Searching crystals of four elements for a wanted band gap

Which of 9 crystals of four elements has a band gap of 3.6 eV, within 0.1 eV? We calculate the band gap with evGW0@r2SCAN in VASP, one candidate at a time. The crystal structures were relaxed beforehand with r2SCAN.

Known in advance: the mean atomic mass of each candidate. Here it is:

| candidate | mean atomic mass (u) |
|---|---|
| MgSnPbSe3 (P3m1) | 98 |
| MgZnW2N4 (Imm2) | 64 |
| HfSnPb2O6 (P4/mmm) | 81 |
| Zn2BeSeS2 (P3m1) | 47 |
| ZrTiGe2O8 (Immm) | 34 |
| MgSnPbTe3 (P3m1) | 122 |
| Mg2Al3GaO8 (Cm) | 23 |
| Cs2Mg2SbP (P4mm) | 78 |
| MgSnPbS3 (P3m1) | 74 |

Among crystals of four elements, earlier results link mean atomic mass and band gap: those with a higher mean atomic mass mostly have a smaller band gap. This helps us pick. For MgSnPbSe3, the first candidate, the band gap is 0.5 eV. This is too low. So the next crystal should have a lower mean atomic mass. We take MgZnW2N4, with mean atomic mass 64 u. It gives 1.1 eV. Since the result is too low, we choose a crystal with a lower mean atomic mass. This is Mg2Al3GaO8, at 23 u. Its result is 7.1 eV. A straight line through the last two results puts the target at a mean atomic mass of about 47 u. Of the remaining candidates, Zn2BeSeS2 comes nearest (47 u). It gives 3.6 eV. So this is the crystal we were looking for.